Question: what pressure gives NbP (I4_1md) a lattice parameter a of 3.309 Å, within 0.002 Å? Runs at several settings with PBEsol in VASP answer it. The available settings are 0, 3, 6 and 12 GPa. Runs at other values are not possible.

At 0 GPa the result is 3.319 Å. Current value: too high. Because pressure usually shortens the lattice parameters, the search moves toward 3 GPa. Result: 3.308 Å. Since this lies within the tolerance, the setting is accepted and the search ends.